Among 15 crystals that contain rubidium, we look for one whose mean nearest-neighbour distance comes to 1.6809 Å, with a tolerance of 0.0600 Å. We compute the mean nearest-neighbour distance candidate by candidate, using PBEsol in VASP. For every candidate, the mean atomic mass is already known. The table shows these values.

| candidate | structure | mean atomic mass (u) |
|---|---|---|
| Rb3KZnP2 | R3m | 60 |
| Rb2SnCl6 | Fm-3m | 56 |
| RbPTeH2O3 | Cm | 37 |
| RbKMnF4 | I4mm | 36 |
| CsRb3Pd2C4 | Cm | 65 |
| RbClO4 | Cmcm | 31 |
| CsRbSnI2Br4 | I-4m2 | 101 |
| RbKMn2F6 | Fm-3m | 35 |
| RbTlBr4 | P2_1/c | 102 |
| RbSO2F | P2_1/m | 34 |
| RbScHf2O6 | P4/mmm | 58 |
| RbLaSi4 | C222_1 | 56 |
| Cs3RbH4 | Pm-3m | 61 |
| Cs3RbLi2In2F12 | R3m | 48 |
| Cs3Rb2I3Br2 | I4/mmm | 111 |

Earlier results for crystals that contain rubidium show that those with a higher mean atomic mass mostly have a larger mean nearest-neighbour distance. I use this to guide the choice.

1. Our first calculation treats Cs3RbH4 and gives a mean nearest-neighbour distance of 3.0982 Å.
2. To bring the result down, we look for a crystal with a lower mean atomic mass. RbClO4, at 31 u, gives 1.6953 Å.

The result falls within the tolerance, so this is the crystal the search is after.